Using the unnamed code with HSE06, we change the biaxial strain in the (100) plane for Y2TaAsO8 (Cm) until its minimum direct gap lies within 0.005 eV of 4.920 eV. All crystal structures had been relaxed with PBE before these calculations. Runs can be done only at -3, -2, -1 and 0 %.

The run at 0 % comes first and returns 4.825 eV. With the starting setting at one end of the range giving too low a value, all remaining candidates lie on one side. Running −1 % gives 4.881 eV.

A straight line through the last two results points to roughly −1.7 %. We take −2 %, the nearest setting available, and get 4.911 eV. The value moved toward the target without reaching it. Going further, to −3 %, gives 4.935 eV. The target 4.920 eV is bracketed by the neighbouring settings −3 % and −2 %, but neither result is close enough, so the search stops without a hit. −2 % is closest at 4.911 eV. Interpolating linearly yields about −2.4 %.